We ask at which strain along [110] under uniaxial stress the density of TiNbN2 (P4/mmm) reaches 6.881 g/cm³, within 0.005 g/cm³. We answer this with PBE calculations in VASP. Calculations are available only at -1, -0.5, 0, +0.5 and +1 %.

The initial setting is 0 %. It yields 6.842 g/cm³. The current result is too low. It is known that stretching a crystal usually lowers its density. This points to -0.5 %, which yields 6.866 g/cm³. A straight line through the last two runs reaches the target near -0.81 %. The nearest available setting is -1 %. It gives 6.890 g/cm³. Settings -1 % and -0.5 % are adjacent, and their results enclose the target of 6.881 g/cm³. Neither is within the tolerance. The search therefore ends without a match. The nearest result is 6.890 g/cm³, obtained with -1 %. Interpolation suggests about -0.81 %.